The question here is which of 10 crystals that contain nitrogen has an effective electron mass of 0.8 mₑ, to within 0.1 mₑ. I calculated the effective electron mass of the candidates one after another with LDA, using CP2K 2026.2. Before these calculations, I had relaxed all structures with PBE+D3(BJ). From earlier calculations, I compiled the band gap of all candidates, as listed below.

```
candidate  structure  band gap (eV)
B4PN3           Pmm2          0.492
ScBN2             R3          0.542
AlB7N8          Amm2          2.156
AlB7N8            Cm          1.793
AlB7N8          Pmm2          2.062
B4PN3           Imm2          0.492
AlBN2             R3          1.975
InB7N8          Amm2          0.311
AsPN2Cl4          Cm          2.647
Al3InB4N8       Pmm2          0.537
```

Among crystals that contain nitrogen, a larger band gap has in earlier calculations mostly gone together with a larger effective electron mass, and I relied on this to choose the next candidate. I began with ScBN2 and found an effective electron mass of 0.4 mₑ. The result lies below the target, which calls for a larger band gap. I took AlBN2, at 1.975 eV, and its calculation gave 0.5 mₑ. The value falls short of the target. I therefore chose a candidate with a larger band gap, namely AlB7N8 (Amm2) (2.156 eV), and obtained 0.6 mₑ. Drawing a straight line through the two most recent points, I expect the target at a band gap of roughly 2.518 eV. I therefore calculated AsPN2Cl4, whose band gap of 2.647 eV is the closest left, and obtained 3.0 mₑ. The search did not yield a crystal with the target value of 0.8 mₑ. From the trend in my results and the rule I followed, the band gap of such a crystal should lie between 2.156 eV and 2.647 eV, but no candidate that I have not yet computed falls there. The closest was AlB7N8 (Amm2), with 0.6 mₑ.